Finding a target ionisation energy among films that contain titanium

Goal: an ionisation energy of 7.947 eV, to within 0.100 eV. The candidates are 13 films that contain titanium. r2SCAN calculations in VASP 6.6.1 are run for one at a time.

We start from earlier calculations. They give the following mean nearest-neighbour distance for the candidates.

```
candidate	crystal structure	film	mean nearest-neighbour distance (Å)
CaTiO3(001)	Pnma	8.0 Å	1.9691
TiGeO4(001)	P2_1/c	7.4 Å	1.8426
Ti2N2O(010)	Cc	10.2 Å	1.8823
MgTiO3(001)	C2/m	12.7 Å	1.9032
TiSi3C4(11-20)	P3m1	7.8 Å	1.8488
TiRuTe(110)	half-Heusler	6.4 Å	2.5438
SrCaTi2O6(100)	I-42m	5.4 Å	1.9546
TiSiO4(010)	Cmmm	12.6 Å	1.8018
TiCoSb(110)	half-Heusler	8.3 Å	2.4041
TiSi(100)	Pnma	6.5 Å	2.4356
Ti2PdPtSi2(100)	Pmn2_1	3.8 Å	2.4949
TiSbO3(11-20)	R3m	5.6 Å	1.9090
MgTi2O5(001)	Cmcm	10.0 Å	1.8448
```

The choice is guided by earlier results. In films that contain titanium, a larger mean nearest-neighbour distance mostly comes with a lower ionisation energy.

1. First up: TiSi(100), with an ionisation energy of 2.954 eV.
2. Below target, so the search turns to a smaller mean nearest-neighbour distance. TiSiO4(010) has 1.8018 Å and gives 7.957 eV.

The result matches 7.947 eV within the tolerance. The search among the crystals stops here.